Using PET-OMat-S in UPET, the maximum zone-centre phonon frequency without LO shift of 13 crystals that contain zinc is calculated one at a time until one comes to 224 cm⁻¹, within 20 cm⁻¹. From earlier calculations, the bulk modulus of each candidate is already known. Here they are:

| candidate | structure | bulk modulus (GPa) |
|---|---|---|
| ZnSnSeS | P4/mmm | 54.3 |
| Mg2Zn2TeSe3 | Fmm2 | 46.4 |
| ZnHg5Se5S | Pm | 43.5 |
| ZrZn2 | cubic Laves | 100.6 |
| Zn2SiGeN4 | Pc | 176.0 |
| ZnCd3S4 | P-43m | 56.8 |
| Mg2ZnCdSe4 | Pm | 46.9 |
| TiZnNiO4 | Imma | 161.2 |
| CdZnS2 | R3m | 58.6 |
| ZnAu3 | Cu3Au type | 125.5 |
| Zn2HgTe3 | P3m1 | 38.6 |
| ZnMo3N | Pm-3m | 237.9 |
| Mg3Zn3In4N8 | C2 | 64.5 |

What helps here is that, for crystals that contain zinc, earlier results show a higher bulk modulus mostly going with a higher maximum zone-centre phonon frequency without LO shift. I picked candidates on that basis. The first candidate was Zn2SiGeN4, with a maximum zone-centre phonon frequency without LO shift of 839 cm⁻¹. Since the result is above the target, I moved to a lower bulk modulus and took Zn2HgTe3 (38.6 GPa), which gave 174 cm⁻¹. From the two latest results, a straight line suggests a bulk modulus of roughly 48.9 GPa. Among the remaining candidates, Mg2ZnCdSe4 is closest with 46.9 GPa. Its result was 297 cm⁻¹. The result lies above the target. The next candidate was ZnHg5Se5S, with a lower bulk modulus of 43.5 GPa, and it gave 234 cm⁻¹. That matches the target of 224 cm⁻¹ within the tolerance, so this is the crystal I was looking for. It took four runs to find it.